## Target band gap: a search over crystals of three elements

We search 12 crystals of three elements for a band gap of 4.6 eV, within 0.2 eV. Each candidate is calculated in turn with rVV10 in Quantum ESPRESSO. Before these calculations, all structures had been relaxed with PBE+D3(BJ). The mean atomic mass of each candidate is already known. It is listed below.

```
candidate        mean atomic mass (u)
W4SeS7 (Pm)                      86.6
CaClF (P3m1)                     31.5
WTeS (R3m)                      114.5
ZrHfO4 (C2/m)                    55.6
TiSnS4 (P3m1)                    49.1
Cd2AsBr (R3m)                    94.9
GaInSe2 (P-3m1)                  85.6
GaInS2 (R3m)                     62.2
NbTeSe (P3m1)                    99.8
HfTiS4 (P3m1)                    59.1
ScGaCl6 (R3)                     40.9
Cd2AsCl (R3m)                    83.8
```

For crystals of three elements, a higher mean atomic mass mostly goes with a smaller band gap. The choice of candidate follows this. A first calculation on W4SeS7 gives 0.8 eV. Too low. Next is CaClF, whose mean atomic mass is lower at 31.5 u. The result is 4.6 eV. This meets the target of 4.6 eV. The search ends here.